Using PET-OMAD-S in UPET, I search for the pressure at which the mean nearest-neighbour distance of ScAl2Ga2N5 (R3m) equals 1.9151 Å, within 0.0020 Å. I can only run the calculation at the following settings: 0, 2.5, 5 and 10 GPa.

I begin at 2.5 GPa, which gives 1.9230 Å. My result is too high at this point. Since pressure usually brings the atoms closer together, the next setting should be 5 GPa. It gives 1.9148 Å. This result lies within the tolerance of the target value, so no further run is needed. An interpolation between the runs suggests that exactly 1.9151 Å corresponds to about 4.91 GPa.